## Finding the biaxial strain in the (110) plane that gives TiN (rock salt) a target in-plane stress

The question is which biaxial strain in the (110) plane brings the in-plane stress of TiN (rock salt) to −13.8 GPa within 1.0 GPa. I calculate this with MEAM in LAMMPS 22 Jul 2025. I can give results for -2, -1, +1 and +2 % only, since these are the settings at which runs are possible.

My first run is at +1 % and yields 6.3 GPa.

The value so far is too high. Since more stretching needs more tensile stress, I moved to −1 %, which gave −6.9 GPa.

A linear estimate from the last two runs puts the target near −2.0 %, so I run at −2 %, the closest available setting. It gives −14.4 GPa.

That is close enough to the target of −13.8 GPa, and the search ends here.